Problem: at which pressure does the maximum zone-centre phonon frequency without LO shift of InTe (rock salt) reach 100.11 cm⁻¹, within 1.00 cm⁻¹? Calculations with PBE in VASP answer this. Admissible settings: 0, 1, 2, 3 and 4 GPa. No intermediate values can be computed.

First run: 0 GPa, result 78.00 cm⁻¹. The first run used a setting at one end of the range, and its value was too low. Only settings on one side remain, so the next run uses 2 GPa. It gives 90.39 cm⁻¹. From the last two runs, a straight line puts the target near 3.6 GPa. Taking the closest setting, 4 GPa, gives 100.64 cm⁻¹. The tolerance is met, so no further run is needed.